The biaxial strain in the (0001) plane at which the mean nearest-neighbour distance of Pd6SiGe2 (P-6) equals 2.4814 Å within 0.0005 Å is sought. Calculations are carried out with PBEsol in VASP. No setting other than 0, +0.5, +1 and +1.5 % can be used in a run.

At 0 %, a value of 2.4781 Å is obtained in the first run. The next setting is +0.5 %, since the value so far is too low and stretching a crystal usually moves its atoms apart. The run with +0.5 % returns 2.4811 Å. This result is accepted as within the tolerance, and the search is concluded.